The question here is which pressure brings the volume per atom of La2CoSnO6 (P4/mmm) to 12.27 Å³, with a tolerance of 0.03 Å³. The runs were done with PBEsol in VASP. Only the settings 0, 3, 6 and 9 GPa are available for runs.

The first run, at 6 GPa, gives 11.91 Å³. So far the result is too low, and pressure lowers the volume per atom. That points to 0 GPa as the next setting. It gives 12.29 Å³. This meets the target of 12.27 Å³ within the tolerance, so no further runs are needed. In total the search took two runs.